A prescribed volume per atom for CoSi2 (fluorite) and the biaxial strain in the (001) plane required to reach it

It is asked at which biaxial strain in the (001) plane the volume per atom of CoSi2 (fluorite) reaches 12.593 Å³, within 0.009 Å³. The question is answered by calculations with PET-OMat-S in UPET 0.3.1. The settings open to calculation are restricted to -4.5, -3, -1.5 and 0 %.

A first calculation is made at -3 %, giving 12.622 Å³. Because the current result is too high and stretching a crystal usually gives it more volume, the search proceeds to -4.5 %. The value found there is 12.599 Å³. The deviation from the target of 12.593 Å³ is within the tolerance, so the search stops here, after two runs in all.